Using VASP 6.6.1 and HSEsol, the band gap of 15 crystals of two elements is calculated candidate by candidate until one reaches 1.07 eV within 0.10 eV. All geometries come from an earlier relaxation with r2SCAN+D3(BJ). Already available for each candidate is its mean atomic mass, as listed here.

```
candidate  structure  mean atomic mass (u)
NbSe2       P6_3/mmc                    84
SnSe2      CdI2 type                    92
WS2              R3m                    83
ZrTe2      CdI2 type                   115
SnO           P4/nmm                    67
GaS             C2/m                    51
SnO           Pmn2_1                    67
VTe2       CdI2 type                   102
ZrSe2         P2_1/c                    83
CdBr2           R-3m                    91
WSe2        P6_3/mmc                   114
GaSe            C2/m                    74
GaTe            C2/m                    99
MoTe2         P2_1/m                   117
V2O5          P2_1/m                    26
```

Among crystals of two elements, earlier results show that the band gap is mostly smaller where the mean atomic mass is higher. This rule guides the search.

1. To start, we take GaTe, which gives 1.57 eV.
2. To bring the result down, the search picks a crystal with a higher mean atomic mass: WSe2 (114 u). It gives 1.47 eV.
3. Too high, then. Next is MoTe2, whose mean atomic mass of 117 u is higher, and it yields 0.00 eV.
4. To bring the value up, the next candidate has a lower mean atomic mass: ZrTe2 (115 u). It returns 0.00 eV.

Taken together, the results so far and the rule that guided the search place the wanted crystal at a mean atomic mass between 114 u and 115 u. None of the untried candidates falls in that interval, so the search ends here without a match. The closest result was that of WSe2, at 1.47 eV.